This section asks which strain along [010] under uniaxial stress gives TiSO5 (Pnma) a volume per atom of 14.19 Å³, within 0.01 Å³. Each run is a CHGNet 0.3.0 calculation in the chgnet package. Runs are only possible at the following settings: -2, -1, 0, +1 and +2 %.

A first calculation at +1 % yields 14.14 Å³. So far the value is too low. Since stretching a crystal usually gives it more volume, the next run moves to the side that this points to, with +2 %, and gives 14.19 Å³. This is close enough to the target of 14.19 Å³, within the tolerance, and the search ends after two runs.